## Matching a target mean nearest-neighbour distance among crystals of two elements

The aim is to find, among 12 crystals of two elements, one with a mean nearest-neighbour distance of 2.995 Å, to within 0.050 Å. Candidates are calculated one after another with revPBE+D3(BJ), using CP2K 2026.2.

For every candidate the mean atomic mass is known in advance. It is given in the table below.

| candidate | structure | mean atomic mass (u) |
|---|---|---|
| AgTe3 | Im-3m | 122.7 |
| GaS | P6_3/mmc | 50.9 |
| AuHg3 | Cu3Au type | 199.7 |
| Si3N4 | Fd-3m | 20.0 |
| RbH | rock salt | 43.2 |
| GaTe | P6_3/mmc | 98.7 |
| SnO2 | Imma | 50.2 |
| CdS | NiAs type | 72.2 |
| BN | WC type | 12.4 |
| CaBi2 | Cmcm | 152.7 |
| MgF2 | Imma | 20.8 |
| CaO | rock salt | 28.0 |

The choice is guided by a trend seen earlier for crystals of two elements. Those with a higher mean atomic mass mostly show a larger mean nearest-neighbour distance. For CaO, the first candidate, the result is 2.401 Å. That is below the target, so the next candidate has a higher mean atomic mass: GaTe, at 98.7 u. It gives 2.550 Å. Too low, so a higher mean atomic mass is wanted next. AgTe3, with 122.7 u, gives 3.011 Å. This crystal is the one that was looked for, so the search stops here.